This entry looks for the share of Se replaced by S at which WSe2 (single layer) has a lattice parameter a of 3.268 Å, within 0.006 Å. The runs use PBEsol in VASP. The settings that can be computed are 0, 16.7, 50, 83.3 and 100 %.

The first run, at 83.3 %, gives 3.165 Å. This falls short of the target. To learn which way the value moves, the next run is at 16.7 %. The result is 3.250 Å. A straight line through the last two runs reaches the target at about 3 %. The nearest available setting is 0 %. It gives 3.272 Å. This lies close enough to the target of 3.268 Å. The search stops after three runs.